## Matching a required minimum optical phonon frequency within crystals with the half-Heusler structure

There are 12 crystals with the half-Heusler structure to choose from, and the goal is a minimum optical phonon frequency of 147.0 cm⁻¹ within 3.0 cm⁻¹. Candidates are calculated in turn with PBEsol in VASP. The mean atomic mass is already known for every candidate and is listed below.

```
candidate  mean atomic mass (u)
LiTlGe                       95
GdPtBi                      187
BaHF                         52
InAuPd                      139
MgPdBi                      113
LiAgTe                       81
InAuGe                      128
NaSrAs                       62
InTlPt                      171
TaIrGe                      149
AlCuIr                       94
NbRhGe                       89
```

Earlier results for crystals with the half-Heusler structure show that those with a higher mean atomic mass mostly have a lower minimum optical phonon frequency. That guides the choice of the next candidate.

The search begins with NbRhGe, which gives 202.9 cm⁻¹. The last result lies above the target. Going to a higher mean atomic mass, the choice is InAuPd with 139 u, giving 114.2 cm⁻¹. Drawing a straight line through the last two results gives a mean atomic mass of roughly 121 u. The closest remaining match is InAuGe at 128 u, with a result of 48.3 cm⁻¹. The result for InAuGe moved away from the target, against the rule of thumb, so the mean atomic mass is not all that matters here. The search goes on. Since the value falls short, a candidate with a lower mean atomic mass comes next. That is AlCuIr (94 u), which gives 179.5 cm⁻¹. A straight line through the last two results puts the target at a mean atomic mass of about 102 u. Of the remaining candidates, LiTlGe comes closest with 95 u, and it gives 146.0 cm⁻¹. That is within the tolerance, so this crystal is the one being looked for.